## Adjusting the strain along [100] under uniaxial stress to set the volume per atom of HfTa2C3 (I4/mmm)

At which strain along [100] under uniaxial stress does the volume per atom of HfTa2C3 (I4/mmm) reach 11.267 Å³, within 0.007 Å³? We answer this with PBEsol calculations in the unnamed code. The calculations are limited to a fixed set of settings, namely -0.8, 0, +0.8 and +1.6 %.

At 0 %, the starting point, the result is 11.310 Å³.

It is well established that stretching a crystal usually gives it more volume. With the current value too high, the sensible next choice is -0.8 %, and it yields 11.263 Å³.

With the result inside the tolerance around the target of 11.267 Å³, the search is complete.